### Selecting a crystal from crystals that contain tungsten by its formation energy

The question in this part is which of 14 crystals that contain tungsten has a formation energy of -0.2656 eV/atom, within 0.0300 eV/atom, where the formation energy is calculated for one candidate at a time with r2SCAN+D3(BJ) in VASP.

The table below gives the volume per atom for each candidate, taken from earlier calculations.

```
candidate	volume per atom (Å³)
NbWSe2S2 (Pm)	19.98
W2Sn2Te3S5 (P3m1)	22.76
W3MoTe2Se5S (Pm)	21.53
Ta2WMoS8 (Pmm2)	18.69
TaNbW2S8 (Cm)	18.68
Hf2WMoSe3S5 (Pm)	20.85
WMoS4 (Cm)	17.89
NbReWMoS8 (Pmm2)	17.90
TiWTeS3 (P3m1)	20.49
WSnTeS3 (P3m1)	22.20
ReWSe2S2 (P3m1)	19.05
Re2WS6 (P-6m2)	18.77
WMo3Te7S (Pm)	24.83
ReWS4 (Cm)	17.83
```

Previous results for crystals that contain tungsten reveal a tendency for a larger volume per atom to accompany a higher formation energy, and the candidates were chosen with this in mind. The search begins with TiWTeS3, for which the calculation gives -0.8821 eV/atom. Since the result is too low, I chose a crystal with a larger volume per atom next, namely WMo3Te7S (24.83 Å³), and it gives -0.2850 eV/atom. This meets the target of -0.2656 eV/atom within the tolerance, so the search ends with this crystal after two runs.